Using PBEsol in GPAW, we search for the biaxial strain in the (0001) plane that gives TaNbAg2O6 (R3) a minimum direct gap of 1.992 eV, within 0.010 eV. At settings other than -3, -1.5, 0, +1.5 and +3 %, no runs could be done.

We start at 0 %, which gives 1.833 eV. Because the value is too low and one run gives no direction, a second calculation is done at +1.5 %. The result is 1.992 eV. This is within the tolerance, so the search ended after two runs.